This entry records the search for a crystal, among 11 crystals that contain gallium, with a Debye temperature of 224.7 K, within 20.0 K. The Debye temperature is calculated with r2SCAN+D3(BJ) in the unnamed code, one candidate at a time.

The volume per atom of each candidate is known from earlier calculations and is listed below.

| candidate | structure | volume per atom (Å³) |
|---|---|---|
| ScGaAu2O4 | P-3m1 | 12.752 |
| ZnGaIn3CdO8 | R3m | 12.592 |
| Al3Ga2InP6 | P31m | 20.954 |
| GaInN2 | R-3m | 10.868 |
| YScGaN3 | P3m1 | 11.630 |
| ScGaIn2O6 | R3 | 11.570 |
| GaInCu2O4 | P-3m1 | 12.137 |
| Sc2GaN3 | Immm | 10.656 |
| ScAlGa4N6 | Cm | 11.581 |
| Al2Ga3InN6 | C2/m | 9.497 |
| GaInSb2 | P-4m2 | 31.439 |

Earlier results for crystals that contain gallium show that those with a larger volume per atom mostly have a lower Debye temperature. This trend guides the choice of the next candidate.

The initial calculation, for YScGaN3, returns 569.6 K. With the value too high, Al3Ga2InP6 is chosen next for its larger volume per atom of 20.954 Å³. The calculation returns 453.6 K. Too high, so GaInSb2 is tried next, with a larger volume per atom of 31.439 Å³. Its result is 230.2 K. The result is within the tolerance, and the search ends with this crystal.